Searching crystals of space group P3m1 for a wanted maximum zone-centre phonon frequency without LO shift

We looked for a crystal with a maximum zone-centre phonon frequency without LO shift of 233.00 cm⁻¹, give or take 20.00 cm⁻¹, among 11 crystals of space group P3m1. Candidates were calculated one by one with PET-OMAD-S in UPET.

The table below lists the volume per atom of each candidate, as found in earlier calculations.

```
candidate    volume per atom (Å³)
Al3SbP2                      23.0
GaBSbP                       18.9
NbWC                         13.0
Cd3HgTe4                     34.4
KAu3IN                       27.4
NbMo2CN2                     10.3
Ta4VWC6                      10.5
BaAlGeH                      20.8
GaBPN                        11.7
Ca2Mg4Bi3Sb                  29.0
Mg2BeAsP                     17.6
```

For crystals of space group P3m1, earlier results point to a rule: a larger volume per atom usually means a lower maximum zone-centre phonon frequency without LO shift. That guides the choice of candidates.

Starting with BaAlGeH, we get 1229.03 cm⁻¹. Too high. We move to a larger volume per atom and try Cd3HgTe4 (34.4 Å³), which gives 155.21 cm⁻¹. That is too low, so next comes a crystal with a smaller volume per atom: Ca2Mg4Bi3Sb, at 29.0 Å³. It gives 237.39 cm⁻¹. That fits, so the search stops with this crystal.